The aim is to find the pressure at which the lattice parameter c of Ta3W2C5 (R-3m) reaches 38.03 Å, within 0.01 Å. Calculations with PBEsol in VASP are used to answer this. Calculations are available only at 0, 2, 4 and 6 GPa, so the question can be answered only for these settings.

At 2 GPa, the initial calculation yields 38.09 Å.

It is known that pressure usually shortens the lattice parameters. With the current value too high, the search therefore continues at 4 GPa, where the result is 38.03 Å. This lies within the tolerance, and the search ends.